Runs with PBEsol in VASP 6.6.1 are used to determine the pressure at which LaPb3 (Cu3Au type) has an entropy at 298 K of 48.7 J/(K·mol of atoms), within 0.3 J/(K·mol of atoms). Results can only be obtained for 0, 2, 4 and 8 GPa.

Starting at 0 GPa, the result is 54.0 J/(K·mol of atoms). A value above the target from the first run, taken at an end of the range, leaves only one direction open. Next in that direction is 4 GPa, with a result of 51.1 J/(K·mol of atoms). A straight line through the last two runs reaches the target at about 7.3 GPa. The nearest available setting is 8 GPa, which gives 48.8 J/(K·mol of atoms). That is close enough to the target of 48.7 J/(K·mol of atoms), and the search stops after three runs.